Finding the pressure that gives Al (fcc) a target volume per atom

Here we search for the pressure that brings the volume per atom of Al (fcc) to 14.5 Å³ within 0.1 Å³, using PBEsol in the unnamed plane-wave code. The available settings are 0, 3, 6, 9 and 12 GPa, and no others can be used for a run.

The first run, at 6 GPa, gives 15.2 Å³. So far the result is too high. We know that pressure lowers the volume per atom, and this tells us which side to move to. The next setting is 9 GPa, and it gives 14.8 Å³. From the last two runs, a straight line suggests 11.3 GPa. We take the nearest available setting, 12 GPa, and obtain 14.5 Å³. So the answer is 12 GPa, giving 14.5 Å³. It took three runs to get there.